Aim: to find the pressure at which the lattice parameter a of H4C5 (P2_1/c) reaches 7.5723 Å, within 0.0100 Å. Method: HSE06+D3 calculations in VASP 6.6.1. No setting other than 0, 0.5, 1 and 1.5 GPa can be used in the runs.

Run 1, at 1 GPa, gives 7.6430 Å. At this stage the result is too high, and pressure usually shortens the lattice parameters. Setting 1.5 GPa is therefore run next. It gives 7.5703 Å. That lies within the tolerance, and no further runs are needed. Interpolation between runs: exactly 7.5723 Å at about 1.486 GPa.